Finding a crystal with a set minimum direct gap among crystals of space group R3 that contain oxygen

Among 13 crystals of space group R3 that contain oxygen, the aim was a minimum direct gap of 3.73 eV to within 0.10 eV. Each candidate was calculated in turn with r2SCAN in VASP. The geometries used here came from an earlier relaxation with LDA.

For guidance, the mean atomic mass was already available for every candidate, as listed.

| candidate | mean atomic mass (u) |
|---|---|
| TiPbBi2O6 | 76.9 |
| Mg2TiGeO6 | 26.5 |
| Li7TaO6 | 23.3 |
| GaIn3O6 | 51.0 |
| Mg2GeSnO6 | 33.6 |
| Sc3GaO6 | 30.1 |
| Li2TaSbO6 | 41.3 |
| MgZnSn2O6 | 42.3 |
| MgHfBi2O6 | 71.7 |
| LaScAlInO6 | 42.2 |
| MgZnSi2O6 | 24.2 |
| MgZnGe2O6 | 33.1 |
| LaLuScAlO6 | 48.2 |

Among crystals of space group R3 that contain oxygen, earlier results had shown that the minimum direct gap was mostly smaller where the mean atomic mass was higher. We used this to pick candidates.

First, Sc3GaO6 was calculated and gave 5.13 eV.

The result was above the target, so GaIn3O6 came next, at a higher mean atomic mass of 51.0 u. It gave 2.31 eV.

Following a straight line through the last two points to a mean atomic mass of about 40.5 u, we chose Li2TaSbO6 (41.3 u). The result was 4.21 eV.

A straight line through the last two results put the target at a mean atomic mass of about 43.8 u. Of those left, MgZnSn2O6 came nearest, at 42.3 u, and gave 2.98 eV.

This was too low, so the next candidate had a lower mean atomic mass: LaScAlInO6, at 42.2 u. It gave 3.73 eV.

This was the crystal being looked for, and the search ended there.